**Picking one of the crystals that contain phosphorus by its maximum zone-centre phonon frequency without LO shift**

We want to find, among 9 crystals that contain phosphorus, one with a maximum zone-centre phonon frequency without LO shift of 431.4 cm⁻¹, give or take 10.0 cm⁻¹. I calculate the maximum zone-centre phonon frequency without LO shift with PBEsol in the unnamed plane-wave code for one candidate after the other. From earlier calculations, the mean nearest-neighbour distance of each candidate is already known. Here they are:

| candidate | mean nearest-neighbour distance (Å) |
|---|---|
| AlGa3PN3 (P3m1) | 1.980 |
| TaNbP2 (P4/mmm) | 2.506 |
| Al3GaP4 (P-43m) | 2.365 |
| NaZnP (P6_3mc) | 2.490 |
| Al3Sb2P (Imm2) | 2.473 |
| Sn3P2N2 (P2_1/m) | 2.184 |
| Ga6SbAsP4 (Cm) | 2.382 |
| GaIn2P3 (P3m1) | 2.447 |
| GaIn4Bi2P3 (Imm2) | 2.618 |

The choice was guided by earlier results for crystals that contain phosphorus, where those with a larger mean nearest-neighbour distance mostly had a lower maximum zone-centre phonon frequency without LO shift.

I started with TaNbP2, which gave 355.9 cm⁻¹. The value is too low, so the next choice was GaIn2P3, whose mean nearest-neighbour distance is smaller at 2.447 Å. It came out at 356.9 cm⁻¹. The result lies below the target. The next candidate was Al3GaP4, with a smaller mean nearest-neighbour distance of 2.365 Å, and it gave 433.7 cm⁻¹. That matches the target of 431.4 cm⁻¹ within the tolerance, so this is the crystal I was looking for. It took three runs to find it.